Calculations with PBE, performed in Quantum ESPRESSO, are used to locate the thickness of a film with (111) faces at which Ru (fcc) has a mean nearest-neighbour distance of 2.648 Å, within 0.004 Å. Calculations are available only at the following settings: 4.4, 8.8, 13.2 and 17.6 Å.

The search begins at 8.8 Å, where the result is 2.614 Å. Because the value is below the target and its trend is not yet known, the next run is placed at 4.4 Å. It gives 2.536 Å. The step took the value further from the target, so 13.2 Å, on the opposite side, is tried next. It returns 2.640 Å. That moved in the right direction, though not sufficiently. Continuing to 17.6 Å yields 2.650 Å. The result falls within the tolerance, which concludes the search.